Selection from crystals that contain tellurium by volume per atom

To identify which of 13 crystals that contain tellurium reaches a volume per atom of 20.8 Å³ within 0.5 Å³, the volume per atom is calculated candidate by candidate with PBE+D3(BJ) as implemented in GPAW.

Each candidate's mean atomic mass, already known, is given in the table below.

```
candidate            mean atomic mass (u)
W2TeSe3 (P-6m2)                     122.0
TaTe2 (CdI2 type)                   145.4
W3SnTe3Se5 (Pm)                     120.7
ScNbTe2Se2 (Pmn2_1)                  91.8
W4Te3S5 (P3m1)                      106.5
NbReTeS3 (P3m1)                      83.8
Ti2TeSe2S (P3m1)                     68.9
Ge4TeSe3S4 (P3m1)                    65.3
TaTeSe (P3m1)                       129.2
TaMoTeSe3 (P3m1)                    106.9
Bi7AsTe4 (P3m1)                     170.7
LaTe (rock salt)                    133.3
SnTe (R-3m)                         123.2
```

The choice of candidates was guided by earlier results for crystals that contain tellurium, according to which those with a higher mean atomic mass mostly show a larger volume per atom.

The search is begun with Ti2TeSe2S, giving 21.4 Å³.

To lower the result, a crystal with a lower mean atomic mass is selected: Ge4TeSe3S4 (65.3 u). Its calculation yields 21.1 Å³.

This crystal meets the target within the tolerance and is thus the one being looked for.